Target: a density of 5.76 g/cm³ for HfNbSi2O8 (P2), within 0.01 g/cm³. Setting varied: strain along [100] under uniaxial stress. Method: PBE in VASP. Keep in mind that the calculations are available at -3.6, -2.4, -1.2 and 0 % and at no other settings.

A first calculation at -1.2 % returns 5.72 g/cm³.

The current value is too low, and stretching a crystal usually lowers its density. This points to -2.4 % as the next setting. The run gives 5.76 g/cm³.

This falls inside the tolerance, so no further runs are needed. In total the search took two runs.